The goal is a maximum zone-centre phonon frequency without LO shift of 503.94 cm⁻¹ for Na2LiF3 (P-3m1), within 2.00 cm⁻¹. We vary the biaxial strain in the (0001) plane and calculate with PET-OMAD-S in UPET. Calculations are available only at -2, -1, 0, +1 and +2 %.

Run one uses 0 % and gives 494.82 cm⁻¹.

Too low so far. With one run, the way is unclear. We test −1 %, which gives 503.55 cm⁻¹. It matches the target of 503.94 cm⁻¹ within the tolerance. No further runs are needed.